We want to find the strain along [010] under uniaxial stress at which the transverse strain of Mg3ZnCd2Se3S3 (Cm) reaches 0.5 %, within 0.1 %. To answer this, we run calculations with PBE in GPAW. Our runs are limited to the settings -3, -1.5, +1.5 and +3 %.

The first run, at +3 %, gives -1.0 %. So far the result is too low. We know that a crystal that is stretched in one direction usually shrinks across it. This points to -1.5 %, which yields 0.5 %. The result falls within the tolerance, so no further run is needed.